A target ionisation energy among single layers that contain chlorine

The goal is to find, among 11 single layers that contain chlorine, one with an ionisation energy of 8.2 eV to within 0.1 eV. We compute the ionisation energy candidate by candidate, using HSE06 in Quantum ESPRESSO. Before any of these calculations, the crystal structures had been relaxed with PBE, which is another method.

Here is the band gap for every candidate, taken from earlier calculations:

```
candidate  band gap (eV)
MgZnCl4             5.89
MgCdCl4             5.38
CaMgCl4             6.88
Mg2Br3Cl            5.95
CrCl3               3.74
CoCl2               3.69
MgHgCl4             3.71
CdCl2               5.05
H3ClO               7.18
MgCl2               7.30
MnCl2               4.65
```

Earlier results for single layers that contain chlorine show that those with a larger band gap mostly have a higher ionisation energy, so we use that to choose.

The search opens with CaMgCl4, with an ionisation energy of 9.2 eV. That is too high, so a crystal with a smaller band gap comes next: CrCl3, with a band gap of 3.74 eV. It gives 8.4 eV. The result exceeds the target, and the search turns to a smaller band gap. The choice is CoCl2, at 3.69 eV, which yields 8.1 eV. This is the crystal that meets 8.2 eV, and we stop.